Which of 14 crystals of space group P4/mmm has a band gap of 3.41 eV, within 0.20 eV? This is answered by calculating the band gap of one candidate at a time, with HSEsol in VASP 6.6.1. Before these calculations, all structures were relaxed with a different method, r2SCAN.

Below, the candidates are listed with their mean atomic mass, which did not need to be calculated for the search.

| candidate | mean atomic mass (u) |
|---|---|
| SrTi2PbO6 | 48.7 |
| CsSnI2Br | 117.1 |
| SrZr2PbO6 | 57.3 |
| NaLaHf2O6 | 61.5 |
| Hg2TeS | 140.2 |
| Cd2TeSe | 107.8 |
| BaTaNO2 | 72.9 |
| K2NiCl4 | 39.8 |
| Sn2TeSe | 111.0 |
| LaYIn2O6 | 55.3 |
| CsSnIBr2 | 107.7 |
| SrHf2PbO6 | 74.8 |
| TaRuPb2O6 | 79.2 |
| NaScSn2O6 | 40.1 |

Among crystals of space group P4/mmm, earlier results suggest that the band gap mostly falls as the mean atomic mass rises. The search uses this to choose the next candidate.

First, LaYIn2O6 is calculated. Its band gap is 2.97 eV. That is below the target. The next candidate therefore has a lower mean atomic mass: SrTi2PbO6, at 48.7 u, which gives 3.17 eV. Drawing a straight line through the last two points gives a mean atomic mass of roughly 40.8 u for the target, and the nearest remaining candidate, NaScSn2O6 (40.1 u), yields 3.15 eV. With NaScSn2O6, the result went the wrong way. This shows that the mean atomic mass is not the only factor, and the search continues from here. To bring the result up, the search picks a crystal with a lower mean atomic mass: K2NiCl4 (39.8 u). It gives 3.36 eV. With this result the search is complete. It took four runs in total.